**Tuning the lattice parameter a of WO3 (P6/mmm) by pressure**

The question is at which pressure the lattice parameter a of WO3 (P6/mmm) comes to 7.1342 Å to within 0.0100 Å. It is answered by calculations with PBEsol in SIESTA. The protocol allows calculations at 0, 5, 10 and 20 GPa and at no intermediate or further settings.

Run 1, at 0 GPa, gives 7.3914 Å.

At this stage the result is too high, and pressure usually shortens the lattice parameters. Setting 10 GPa is therefore run next. It gives 7.2562 Å.

The last two runs, joined by a straight line, place the target at about 19.0 GPa. At 20 GPa, the nearest setting available, the result is 7.1395 Å.

That lies within the tolerance, and no further runs are needed.